To find the share of Sn replaced by C at which Si3Sn5 (Cm) has a lattice parameter c of 7.396 Å (within 0.020 Å), I ran PBEsol calculations in VASP. The set of possible settings is fixed: 0, 5, 10 and 20 %.

The first run is at 20 % and gives 7.027 Å. The first result, taken at the outermost setting, was under the target. The search can only move one way from there, so 5 % followed, giving 7.383 Å. With this result inside the tolerance, the search is complete after two runs.